It is to be found which of 17 crystals of three elements reaches a minimum direct gap of 2.6 eV to within 0.2 eV. For this, r2SCAN calculations in GPAW 26.7.0 are run on one candidate at a time. Values of formation energy from earlier calculations are given below for each candidate.

| candidate | structure | formation energy (eV/atom) |
|---|---|---|
| BePbS2 | P3m1 | −0.6948 |
| NaLi2As | Heusler | −0.7097 |
| Cs3CuS | P6_3/mmc | −0.4105 |
| ScRhTe | half-Heusler | −1.2192 |
| MgZn2Se3 | Imm2 | −1.0472 |
| Ga5InAs6 | P3m1 | −0.4295 |
| Si4GeSn3 | P-43m | 0.1372 |
| Na3YCl6 | R-3 | −2.3150 |
| RbAuI3 | C2/m | −0.9323 |
| Zn2FeH6 | Fm-3m | 0.1171 |
| Ti2N2O | Cmc2_1 | −2.0119 |
| Al3SbP2 | P3m1 | −0.5167 |
| CdSiAs2 | I-42d | −0.2056 |
| Al3InO6 | Cm | −2.7565 |
| HfSiO4 | P-6m2 | −3.1624 |
| MgCd7Se8 | P3m1 | −0.8444 |
| HgPbSe2 | I4/mcm | −0.3371 |

Earlier results for crystals of three elements show that those with a higher formation energy mostly have a smaller minimum direct gap. This trend is used to guide the choice of candidates.

A first calculation was made for Ga5InAs6, giving 0.5 eV.

To bring the result up, a candidate with a lower formation energy is needed. The next calculation is for Ti2N2O, with a formation energy of −2.0119 eV/atom, and gives 2.5 eV.

Since this crystal meets the target, it is taken as the result of the search, which required two runs.